Strain along [100] under uniaxial stress required for a target maximum atomic spin moment in Fe2CoNi (P4/mmm)

For Fe2CoNi (P4/mmm), runs with rev-vdW-DF2 in VASP were used to locate the strain along [100] under uniaxial stress that gives a maximum atomic spin moment of 2.379 μB ± 0.005 μB. All calculations start from structures previously relaxed with PBEsol. Results exist for the settings -2.25, -1.5, -0.75 and 0 % only. Intermediate settings were not computed.

Starting at 0 %, the value obtained is 2.479 μB. A value that is too high at the outermost setting leaves only one direction open. This was the outcome of the first run, and the search continued with −0.75 %, which gave 2.455 μB. Continuing in the same direction, the calculation at −1.5 % gives 2.416 μB. A straight line through the last two runs reaches the target at about −2.21 %. The nearest available setting is −2.25 %, which gives 2.381 μB. With this result the target of 2.379 μB is met within the tolerance, and the search ends.